This part of the report searches for the biaxial strain in the (0001) plane that gives AlGaSbAs (R3m) an in-plane stress of 3.672 GPa, within 0.400 GPa, based on calculations with PBEsol in VASP 6.6.1. Only the settings -3, -1.5, +1.5 and +3 % were available for the runs.

The first run, at -3 %, gives -4.544 GPa. Physics gives a clear hint here: more stretching needs more tensile stress. With the value too low, the next setting to try was -1.5 %, and it produced -2.158 GPa.

The last two runs give a straight line that meets the target at roughly +2.2 %, and the run at the closest available setting, +1.5 %, gives 1.936 GPa. From a linear estimate based on the last two runs, the target should be reached at about +2.8 %. Running at the nearest available setting, +3 %, gives 3.646 GPa. Finally, +3 % gives 3.646 GPa, meeting the target of 3.672 GPa after four runs.